# Screening crystals of three elements for a given formation energy

Using VASP 6.6.1 with PBEsol, we calculate the formation energy of 10 crystals of three elements one by one until one comes to -1.658 eV/atom, within 0.100 eV/atom. Below is the mean nearest-neighbour distance of each candidate, as obtained in earlier calculations.

| candidate | structure | mean nearest-neighbour distance (Å) |
|---|---|---|
| TiV2W | Heusler | 2.650 |
| ZrP2S6 | Fdd2 | 2.084 |
| ZrHfO4 | I4_1md | 2.078 |
| YAlCu | P-62m | 2.713 |
| NdVO3 | cubic perovskite | 2.060 |
| In3As2P | P6_3mc | 2.592 |
| TiAl3Cu | P3m1 | 2.567 |
| IrRuSi2 | P4/mmm | 2.545 |
| Ag2AuBi2 | Cmce | 2.875 |
| Ga4Sb3P | Pmm2 | 2.505 |

The choice is guided by earlier results for crystals of three elements: where the mean nearest-neighbour distance is larger, the formation energy is mostly higher as well. The first result, for ZrHfO4, is -3.592 eV/atom. Too low. The next choice is IrRuSi2, whose mean nearest-neighbour distance of 2.545 Å is larger, and its result is -0.524 eV/atom. The result exceeds the target. We move to a smaller mean nearest-neighbour distance and take ZrP2S6 (2.084 Å), which yields -0.690 eV/atom. The search ends without a match. From the results so far and the rule that guided the search, the wanted crystal should have a mean nearest-neighbour distance between 2.078 Å and 2.084 Å, but none of the untried candidates lies in that range. The closest result was that of ZrP2S6, at -0.690 eV/atom.